Screening crystals of space group P-4m2 for a target volume per atom

Task: find which of 11 crystals of space group P-4m2 has a volume per atom of 22.55 Å³, within 0.60 Å³. The volume per atom is calculated for one candidate at a time, with PBE in the unnamed plane-wave code. The mean atomic mass of each candidate is already known:

| candidate | mean atomic mass (u) |
|---|---|
| Ga4SbP3 | 61.70 |
| Zn4S3O | 46.71 |
| Cd2SeO | 79.95 |
| Al3InSb4 | 85.35 |
| Mg2O | 21.54 |
| Cd2SO | 68.22 |
| B2BiP | 65.39 |
| AlIn3As4 | 83.89 |
| Al5InSb6 | 81.69 |
| Cd2TeO | 92.10 |
| Al3Pt | 69.01 |

For crystals of space group P-4m2, earlier results show a trend: those with a higher mean atomic mass mostly have a larger volume per atom. The search uses this. First candidate: Al3InSb4. Its volume per atom is 31.61 Å³. Above target. Next candidate: Zn4S3O, whose mean atomic mass is lower at 46.71 u. Result: 17.89 Å³. A linear estimate puts the target at about 59.83 u in mean atomic mass. The nearest candidate left is Ga4SbP3, with 61.70 u. Result: 22.92 Å³. This is the crystal that was looked for. The search ends after three runs.